r2SCAN calculations in the unnamed plane-wave code are run one candidate at a time to find which of 16 crystals that contain germanium has an effective electron mass of 0.164 mₑ, within 0.020 mₑ.

Values of the band gap from earlier calculations are collected below for all candidates.

| candidate | band gap (eV) |
|---|---|
| MgGePN (P3m1) | 1.67 |
| Cs4GeSnICl11 (Cm) | 2.06 |
| Mg2Ge2As3P (C2) | 1.46 |
| ZnCdGeS4 (Imma) | 0.36 |
| Zr3GeO8 (Pmmm) | 1.60 |
| CsGeBr3 (cubic perovskite) | 0.75 |
| ZrGeO4 (I4_1/amd) | 5.12 |
| GeO2 (P4_12_12) | 4.20 |
| Al4Ga4SiGe3O20 (P1) | 4.02 |
| Cs2GePbI6 (Fm-3m) | 1.15 |
| GeC7 (P-43m) | 2.64 |
| ZnGeAs2 (I-42d) | 0.60 |
| Cd2SiGeAs3P (P1) | 0.87 |
| HfGeO4 (P6_3mc) | 5.19 |
| GePN3 (Amm2) | 1.22 |
| Ge3C5 (P-43m) | 1.33 |

Among crystals that contain germanium, a larger band gap has mostly gone with a larger effective electron mass in earlier results. The search uses this as a guide. For the first candidate, Zr3GeO8, the result is 1.000 mₑ. Too high. Next comes ZnCdGeS4, whose band gap is smaller at 0.36 eV, and it gives 0.176 mₑ. With the target of 0.164 mₑ met within the tolerance, this crystal is the one that was looked for.